# A crystal with the wanted c-axis Drude plasma energy, picked from crystals of space group I4/mmm

Task: among 16 crystals of space group I4/mmm, find one with a c-axis Drude plasma energy of 4.00 eV to within 0.20 eV. Candidates are calculated one after another with PBEsol in VASP. Below is the Fermi velocity per candidate, as found in earlier calculations.

| candidate | mean Fermi velocity (×10⁵ m/s) |
|---|---|
| NbAu2 | 3.44 |
| TaNb2 | 4.95 |
| Au3Pd | 9.15 |
| Ag3Pt | 8.98 |
| PtRh3 | 4.11 |
| LaC2 | 7.45 |
| MgPd3 | 2.81 |
| TaAl2Ru | 4.37 |
| TaAs2 | 9.02 |
| BeAu2 | 11.06 |
| Ti2AlCu | 3.23 |
| TiMo2 | 5.05 |
| Ta2PtRu | 5.72 |
| Au3Pt | 8.74 |
| TiRu3 | 3.45 |
| Zr2Cd | 3.60 |

Earlier work on crystals of space group I4/mmm suggests a rule of thumb: where the Fermi velocity is higher, the c-axis Drude plasma energy is mostly higher too. We follow it here. Run 1 is Ag3Pt, and the c-axis Drude plasma energy comes out as 6.68 eV. Too high, so we chose TaNb2, with a lower Fermi velocity of 4.95 ×10⁵ m/s. It gives 7.83 eV. The result for TaNb2 goes against the guide, so there is more at play than Fermi velocity. We keep going. Since the value exceeds the target, the next candidate is MgPd3, whose Fermi velocity is lower at 2.81 ×10⁵ m/s. Its result is 3.49 eV. A straight line through the last two results puts the target at a Fermi velocity of about 3.06 ×10⁵ m/s. Of those left, Ti2AlCu (3.23 ×10⁵ m/s) is closest, and it gives 4.13 eV. So this crystal is the one the search was after. Done after four runs.